Matching a required maximum atomic spin moment within a set of crystals of space group C2 that contain oxygen

Among 11 crystals of space group C2 that contain oxygen, a crystal with a maximum atomic spin moment of 1.53 μB, within 0.10 μB, was sought. Candidates were calculated one after another using PBE in VASP 6.6.1. The following values of mean nearest-neighbour distance, one per candidate, came from earlier calculations.

```
candidate   mean nearest-neighbour distance (Å)
Na4IrRuO6                                  2.13
Li4IrRuO6                                  2.05
V2FeAuO7                                   1.78
AlFeN2O8                                   1.46
Ti3Sn3S2O2                                 2.26
MnZnSb2O7                                  1.96
LiFeAs2O7                                  1.77
Li4VSbO6                                   2.04
YTiTa2O8                                   1.97
BaCuB2O5                                   1.59
Ti3Pb3S2O2                                 2.30
```

In earlier results for crystals of space group C2 that contain oxygen, a smaller maximum atomic spin moment was mostly found where the mean nearest-neighbour distance was larger. This trend guided the search. For the first candidate, V2FeAuO7, the calculated maximum atomic spin moment was 3.92 μB. To bring the value down toward the target, Na4IrRuO6 was taken next for its larger mean nearest-neighbour distance of 2.13 Å. The result was 1.53 μB. This crystal was within the tolerance of the target, and the search ended after two runs.